## Target mean nearest-neighbour distance among crystals that contain gallium

To identify which of 13 crystals that contain gallium has a mean nearest-neighbour distance of 2.11 Å, within 0.04 Å, candidates are calculated singly with SevenNet-0 in SevenNet 0.13.0.

Each candidate is listed below with its mean atomic mass, which is already known.

```
candidate        structure  mean atomic mass (u)
LaGa2               P6/mmm                 92.79
Al2GaInSb4           I-42m                 90.69
AlGa2SbN2             P3m1                 52.70
GaAuO2                P3m1                 74.67
Al2GaBN4                Pm                 23.82
GaRu3           Cu3Au type                 93.23
GaAl3N4                 Cm                 25.84
Lu3ScAl2Ga2O12          R3                 47.76
GaInSbAs              Pmm2                 95.31
SrHfGa2O6              R32                 50.16
Y2GaBN4                 Pm                 39.30
Ti2AlGaO6               R3                 28.84
GaSb                  Pa-3                 95.74
```

In earlier results for crystals that contain gallium, the mean nearest-neighbour distance is mostly larger when the mean atomic mass is higher. This relation is used to select the next candidate.

Candidate 1 is SrHfGa2O6, and the result is 2.02 Å. The value lies below the target, so AlGa2SbN2, whose mean atomic mass is higher at 52.70 u, is calculated next. It gives 2.12 Å. The target of 2.11 Å is met by AlGa2SbN2, at 2.12 Å. The search took two runs.